# Finding a crystal with a chosen density of states near the Fermi level among films that contain tantalum

The task is to find a crystal with a density of states near the Fermi level of 0.47 states/eV per atom among 11 films that contain tantalum. A result within 0.02 states/eV per atom counts. We run r2SCAN in the unnamed code, one candidate at a time.

Each candidate's mean nearest-neighbour distance is known from earlier calculations. The table lists them.

| candidate | crystal structure | film | mean nearest-neighbour distance (Å) |
|---|---|---|---|
| Ta2Ni3(100) | P4/nmm | 9.4 Å | 2.499 |
| TaAl3(100) | I4/mmm | 7.7 Å | 2.694 |
| TaNb3V2C6(100) | C2/m | 13.8 Å | 2.105 |
| TiTaSi2(100) | – | 10 Å, Ti at the surface | 2.571 |
| Ta4W(100) | I4/m | 7.3 Å | 2.715 |
| TaCo3(111) | Cu3Au type | 6.2 Å | 2.494 |
| Ta2C(10-10) | CdI2 type | 16.1 Å | 2.163 |
| TaSiGe(0001) | – | 9 Å, Si at the surface | 2.532 |
| Ta3NbWC5(100) | – | 9 Å, W at the surface | 2.083 |
| Ta3WMo2(010) | Amm2 | 4.8 Å | 2.536 |
| Ta2N(10-11) | P-31m | 13.4 Å | 2.107 |

In earlier results for films that contain tantalum, mean nearest-neighbour distance and density of states near the Fermi level mostly rise together. So we pick candidates by their mean nearest-neighbour distance.

1. Our first calculation is for TiTaSi2(100). It gives 0.59 states/eV per atom.
2. Too high, so the next pick has a smaller mean nearest-neighbour distance. That is Ta2Ni3(100), at 2.499 Å, and it comes out at 0.78 states/eV per atom.
3. With Ta2Ni3(100), we got further from the target, not closer. The rule of thumb failed here. Other factors matter besides the mean nearest-neighbour distance. The search continues. Since the value exceeds the target, the next candidate should have a smaller mean nearest-neighbour distance. This is Ta2C(10-10), at 2.163 Å, which yields 0.51 states/eV per atom.
4. From a straight line through the last two results, we expect the target near a mean nearest-neighbour distance of 2.113 Å. Among those left, Ta2N(10-11) is nearest, with 2.107 Å. There we get 0.48 states/eV per atom.

We have found the crystal we were looking for. The search is over.